Screening crystals that contain aluminium for a given minimum direct gap

We search 9 crystals that contain aluminium for a minimum direct gap of 0.9 eV, within 0.1 eV. Each candidate is calculated in turn with PBEsol in PySCF.

For all candidates, the mean atomic mass is known in advance. It is given below.

```
candidate           mean atomic mass (u)
YAlN2 (P-4m2)                      35.98
LuAl2BiO6 (P4/mmm)                 53.39
Al2GaSbAs2 (I-4m2)                 65.88
Al3InAs2P2 (P-4m2)                 50.94
AlB2Sb2As (P3m1)                   61.17
InAlN2 (P-4m2)                     42.45
GaAlP2 (Cm)                        39.66
AlIn3P4 (P-43m)                    61.92
Al2AsP (F-43m)                     39.96
```

Among crystals that contain aluminium, earlier results link a higher mean atomic mass to a smaller minimum direct gap in most cases. This guides the search. We start with YAlN2. The calculated minimum direct gap is 2.1 eV. Too high. The next candidate should have a higher mean atomic mass. AlB2Sb2As, at 61.17 u, gives 1.3 eV. The value exceeds the target. A higher mean atomic mass is called for. Al2GaSbAs2 has 65.88 u and gives 0.9 eV. This meets the target of 0.9 eV, so the search ends here.